The task is to identify which of 10 crystals that contain tin reaches a minimum direct gap of 1.19 eV within 0.04 eV. Calculations with PBE in CP2K treat one candidate at a time. Before these calculations, all structures were relaxed with rev-vdW-DF2. Each candidate's mean atomic mass is known in advance and appears in the following table.

| candidate | structure | mean atomic mass (u) |
|---|---|---|
| SrSnO2 | P4mm | 59.58 |
| Sn2S3 | Pnma | 66.72 |
| GeSnS2 | Pmc2_1 | 63.86 |
| GeSnS2 | Pmn2_1 | 63.86 |
| SnPbO2 | P2_1/m | 89.48 |
| HfSnS4 | P-3m1 | 70.91 |
| BaSnCO | P3m1 | 71.01 |
| Ge4SnTe4S | R3m | 95.17 |
| GeSnTeSe | Pm | 99.48 |
| MgSnO2 | P4/nmm | 43.75 |

Among crystals that contain tin, a higher mean atomic mass mostly goes with a smaller value of minimum direct gap, according to earlier results. The search makes use of this.

1. The search starts with BaSnCO, whose minimum direct gap comes out as 0.79 eV.
2. The result lies below the target. The search therefore moves to SrSnO2, whose mean atomic mass is lower at 59.58 u, and obtains 1.33 eV.
3. Because the result is too high, GeSnS2 (Pmn2_1) is calculated next. Its mean atomic mass of 63.86 u is higher, and it yields 1.17 eV.

This crystal fulfils the condition, which concludes the search.